## Locating the strain along [010] under uniaxial stress that gives Ga4AsP3 (Cm) a chosen volume per atom

Calculations with GFN1-xTB, run in tblite 0.8.0, are used to find the strain along [010] under uniaxial stress at which Ga4AsP3 (Cm) has a volume per atom of 23.133 Å³ to within 0.030 Å³. Runs can be performed only at -3, -1.5, 0, +1.5 and +3 %.

A first run at 0 % yields 22.825 Å³. So far the value is too low. It is known that stretching a crystal usually gives it more volume. Accordingly, +1.5 % is tried next and gives 22.987 Å³. The straight line through the two most recent runs meets the target at about +2.9 %. At +3 %, the nearest setting, the result is 23.143 Å³. That meets the target of 23.133 Å³ within the tolerance, and the search stops after three runs.